### Screening films that contain phosphorus for a crystal with a given ionisation energy

The task is to find, among 12 films that contain phosphorus, one whose ionisation energy is 5.154 eV, within 0.040 eV. Candidates are calculated one after another with PBEsol in VASP 6.6.1. For each candidate, the band gap from earlier calculations is listed here.

\begin{tabular}{lrrr}
\hline
candidate & crystal structure & film & band gap (eV) \\
\hline
In6SbAs3P2(10-10) & P31m & 12.9 Å & 0.8 \\
AlP(110) & zinc blende & 15.5 Å & 1.1 \\
GaAlP2(110) & I-42d & 7.7 Å & 1.2 \\
In6PN5(10-10) & P31m & 5.5 Å & 0.7 \\
In3AsP2(100) & I-4m2 & 6.3 Å & 0.4 \\
Al3AsPN(11-20) & P3m1 & 7.3 Å & 1.2 \\
InP(10-10) & wurtzite & 3.6 Å & 1.7 \\
Al2In2As3P(010) & Cm & 8.2 Å & 1.1 \\
AlBP2(11-20) & P3m1 & 13.9 Å & 0.4 \\
Al2AsP(11-20) & P3m1 & 11.9 Å & 1.5 \\
Sr2Zn2AsPF2(100) & – & 8 Å, P at the surface & 1.2 \\
In4CdP4Se(11-20) & R3m & 8.4 Å & 1.2 \\
\hline
\end{tabular}

We choose candidates with one rule in mind: in earlier results for films that contain phosphorus, those with a larger band gap mostly had a higher ionisation energy.

The first candidate is InP(10-10), with an ionisation energy of 5.302 eV.

The last value is too high. A smaller band gap points to Al2AsP(11-20), at 1.5 eV, which gives 5.515 eV.

Contrary to the rule of thumb, Al2AsP(11-20) takes us further from the target. The band gap is clearly not the only factor, and we continue. Since the value is above the target, the next choice is GaAlP2(110), whose band gap is smaller at 1.2 eV. The result is 5.575 eV.

With GaAlP2(110), the value moved the wrong way despite the guide, which shows that the band gap does not decide everything. We carry on. With the result above the target, I move to In6PN5(10-10), whose band gap of 0.7 eV is smaller. The calculation gives 5.165 eV.

This is the crystal we were looking for, so the search ends here.